The pressure at which the volume per atom of Sc3Al2InN6 (P3m1) reaches 10.44 Å³, within 0.02 Å³, is sought. It is determined by calculations with PBEsol in VASP 6.6.1. The available settings are restricted to 0, 2, 4, 6 and 8 GPa.

A first calculation is made at 4 GPa, with the result 10.29 Å³.

So far the value is too low. It is known that pressure lowers the volume per atom, and the search is therefore moved to 2 GPa, where 10.38 Å³ results.

On a straight line through the last two results the target lies near 0.7 GPa. This is approximated by 0 GPa, which gives 10.48 Å³.

No available setting gives a result within the tolerance. The target of 10.44 Å³ lies between the results for 0 GPa and 2 GPa, which are neighbouring settings, but neither result is close enough. The closest is obtained at 0 GPa, with 10.48 Å³. A straight line between the two results reaches the target at about 0.8 GPa.

The runs described above are listed below in the order in which they were carried out.

```
pressure (GPa)  volume per atom (Å³)
4                              10.29
2                              10.38
0                              10.48
```